Goal: among 12 crystals of space group Fmmm, find one whose density is 2.29 g/cm³ within 0.50 g/cm³. Calculations use WC in SIESTA, one crystal at a time.

Each candidate's mean atomic mass is given here:

```
candidate   mean atomic mass (u)
AgW2                      158.52
TiReB                      81.63
W3Mo2Si10                  68.28
Al                         26.98
Rb2Cu3S4                   54.42
Y3InAs2Br6                 84.23
YIn3As2Br6                 88.55
NbReB                      96.64
Rb2Pt3S4                   98.27
Rb2Ni3S4                   52.81
TaMo4                     112.95
TaReB                     125.99
```

Earlier results show a trend for crystals of space group Fmmm. A higher mean atomic mass usually comes with a higher density. We choose candidates with this in mind. We calculate Rb2Cu3S4 first and get 3.90 g/cm³. Since the result is too high, the next candidate has a lower mean atomic mass: Rb2Ni3S4, at 52.81 u, giving 4.07 g/cm³. Rb2Ni3S4 goes the wrong way, against the rule of thumb. The mean atomic mass alone does not decide the result. Since the result is too high, the next candidate has a lower mean atomic mass: Al, at 26.98 u, giving 2.44 g/cm³. This is the crystal we wanted. We stop here.